This section describes how I searched for the biaxial strain in the (0001) plane at which the mean nearest-neighbour distance of Ga3SbP2 (P3m1) equals 2.383 Å within 0.001 Å, with calculations at the r2SCAN level in VASP. Only -3, -2, -1 and 0 % can be used as settings.

Starting at 0 %, I obtain 2.401 Å. At this point the result was too high. It is known that stretching a crystal usually moves its atoms apart, so the next run used -2 % and gave 2.389 Å. Drawing a straight line through the two most recent results puts the target at roughly -3.0 %. The nearest setting I can use is -3 %. It gives 2.383 Å. This falls within the tolerance, which ends the search after three runs.